Here the task was to find, among 15 crystals that contain palladium, a crystal with a Young's modulus of 81.72 GPa (tolerance 5.00 GPa). We worked through them one by one with PET-OMat-S calculations in UPET 0.3.1.

Earlier calculations had already given us the volume per atom of all the candidates. They are listed here.

```
candidate,structure,volume per atom (Å³)
MgFePd,Imma,15.9
AlPd7,Fm-3m,15.1
Ni2PdPtSiGe3,Pm,14.8
K4PdPtC4,P-3m1,24.6
Mn2Ni3Pd3,P4mm,13.2
CoNiPdIrSi8,R3m,14.4
Co2Ni3Pd2Pt,Pmm2,12.7
CoNiPd2Pt2,P4mm,14.0
Zr4Pd3PtSiGe3,Pm,17.2
CuAgPdSn,Pmmm,16.7
ZrNb2PdSi4,Pm,16.1
SrPd2,cubic Laves,20.8
MnFe6PdPt2,P4mm,13.0
MnNiPdPt,Pmmm,13.9
La2Zn3Ni2Pd2Ge3,P-3m1,17.9
```

Earlier results for crystals that contain palladium showed that those with a larger volume per atom mostly had a lower Young's modulus. We used that to guide the choice.

First up was AlPd7. Its Young's modulus was 115.22 GPa.

To bring the value down, the next pick had a larger volume per atom. It was Zr4Pd3PtSiGe3, whose volume per atom was 17.2 Å³, and the result was 192.60 GPa.

Against the rule, Zr4Pd3PtSiGe3 ended up further from the target, a reminder that volume per atom was not everything. We carried on. To bring the value down, the next pick had a larger volume per atom. It was K4PdPtC4, whose volume per atom was 24.6 Å³, and the result was 42.91 GPa.

The value was too low. Next came SrPd2, a crystal with a smaller volume per atom (20.8 Å³), and it gave 80.95 GPa.

So this was the crystal we had been looking for.